The question is which of 14 crystals of space group P3m1 has an effective hole mass of 3.086 mₑ, within 0.040 mₑ. The effective hole mass is calculated with PBE in VASP 6.6.1, one candidate at a time. Here is the band gap for each candidate, taken from earlier calculations:

```
candidate	band gap (eV)
Zn2CdS3	1.39
Al6As5P	1.63
MgZn3Te2S2	0.50
YScN2	1.36
MgZn5Sn2Te8	0.65
In2Ag4BrCl5	1.49
Al2GaSb3	0.37
HfSnC2	0.71
CaZnCdTe3	0.82
Mg2Cd2TeSe3	0.92
Mg2Zn4Se5S	1.47
Zn5CdSe3S3	1.13
Mg4HfGeO8	3.38
ZnCd2TeSe2	0.48
```

Earlier results for crystals of space group P3m1 show that those with a larger band gap mostly have a larger effective hole mass, which helps guide the choice.

I began with In2Ag4BrCl5 and got an effective hole mass of 1.087 mₑ. With the last result too low, Mg4HfGeO8 follows (band gap 3.38 eV, which is larger), and it gives 3.106 mₑ. Close enough: this is the crystal that was wanted.